**A survey of crystals that contain cadmium in pursuit of a target Young's modulus**

Among 13 crystals that contain cadmium, the search is for a crystal with a Young's modulus of 60.4 GPa, allowing 4.0 GPa. Each candidate's Young's modulus is computed in turn with MACE-MPA-0 in MACE. For each candidate, the formation energy is already known from previous calculations:

| candidate | structure | formation energy (eV/atom) |
|---|---|---|
| Cd2Sb2O7 | Fd-3m | −1.51 |
| Zn3CdO4 | P-4m2 | −1.45 |
| Mg5Cd2Hg3TeSeS8 | Pm | −0.81 |
| Cd2SeS | R-3m | −0.49 |
| Zn2CdTe3 | Cmc2_1 | −0.49 |
| MgZn4CdO6 | P2/m | −1.58 |
| LiGa2Cd | P2/m | −0.13 |
| Mg2Zn2CdS5 | R3m | −1.00 |
| MgZn2CdTe4 | P3m1 | −0.58 |
| Mg10CdPb | P-62m | −0.03 |
| Mg2CdAsP | Pmm2 | −0.36 |
| Li4Cd2SiGeO8 | Pm | −2.11 |
| ZnCdSeS | Pmm2 | −0.69 |

Earlier results for crystals that contain cadmium show that those with a higher formation energy mostly have a lower Young's modulus, and this guides the choice among the candidates. The search starts with LiGa2Cd, which gives 15.8 GPa. The result falls short of the target, and the search turns to a lower formation energy. The choice is MgZn2CdTe4, at −0.58 eV/atom, which yields 41.9 GPa. A linear estimate from the last two results gives a formation energy of about −0.90 eV/atom. Mg5Cd2Hg3TeSeS8 is nearest among those left. Its formation energy is −0.81 eV/atom, and it gives 42.0 GPa. With the value below the target, Mg2Zn2CdS5 is chosen for its lower formation energy of −1.00 eV/atom. Its result is 57.8 GPa. This crystal is therefore the one sought, and the search ends here.